Which of 15 elemental crystals has a maximum zone-centre phonon frequency without LO shift of 95 cm⁻¹, within 10 cm⁻¹? We calculate the maximum zone-centre phonon frequency without LO shift one candidate at a time with PBEsol in VASP.

Earlier calculations supply the volume per atom for all candidates. We list them in the table below.

```
candidate,volume per atom (Å³)
Fe (hcp),9.794
Al (I4_1/amd),18.780
Sr (P6_3/mmc),52.094
Rh (P6_3/mmc),13.516
K (hcp),70.954
Ge (P4_2/mnm),25.917
Sb (R-3m),29.872
Sn (hcp),26.262
Sn (Cmcm),37.607
Ni (P6_3/mmc),10.380
B (R-3m),7.159
Pd (R-3m),14.569
Ru (hcp),13.313
Ba (P6_3/mmc),58.983
Hg (P6/mmm),24.384
```

Earlier results for elemental crystals show that those with a larger volume per atom mostly have a lower maximum zone-centre phonon frequency without LO shift. We use this to guide the choice.

A first calculation for K yields 77 cm⁻¹. Too low, so we turn to a smaller volume per atom and pick Ba (58.983 Å³). The result is 77 cm⁻¹. Since the value is too low, we choose Sr, with a smaller volume per atom of 52.094 Å³, and obtain 97 cm⁻¹. That matches the target 95 cm⁻¹ within the tolerance, and the search stops at this crystal after three runs.